The question is which strain along [0001] under uniaxial stress gives Hg2SeS (P3m1) a volume per atom of 26.472 Å³, allowing a deviation of 0.020 Å³. I answer it with LAMMPS 22 Jul 2025, at the Stillinger-Weber level. For this question I am restricted to runs at -1, 0, +1 and +2 %.

The run at 0 % comes first and gives 26.566 Å³.

Because stretching a crystal usually gives it more volume, a value that is too high tells me which side to search. I choose -1 % and obtain 26.464 Å³. This is within the tolerance, so I stop here.